The aim is a density of states near the Fermi level of 0.439 states/eV per atom for LaMnSi2 (Cmcm), within 0.006 states/eV per atom, and the setting to vary is the biaxial strain in the (010) plane. Each run is a PBEsol calculation in the unnamed code. I can only run the calculation at -2, -1, 0, +1 and +2 %, so I will restrict the search to these settings.

My first calculation is at +2 %. It gives 0.526 states/eV per atom.

My first run used a setting at one end of the range, and the value came out too high. That leaves settings on one side only, so I try 0 % next, which gives 0.441 states/eV per atom. That is within the tolerance, so I stop here.